For SiGeO4 (Cmmm), the band gap depends on the biaxial strain in the (001) plane. Runs with PBEsol in VASP are used to find where it equals 3.3 eV, within 0.1 eV. Only the settings -3, -1.5, 0, +1.5 and +3 % can be computed.

We begin at +3 %. The result is 2.7 eV.
The opening run sat at one end of the range of settings. Its value is too low. This leaves only the settings on one side. The search continues with +1.5 %, which yields 2.9 eV.
A straight line through the last two runs reaches the target at about -1.5 %. The nearest available setting is -1.5 %, and it gives 3.3 eV.
This value is close enough to the target of 3.3 eV. No further run is needed.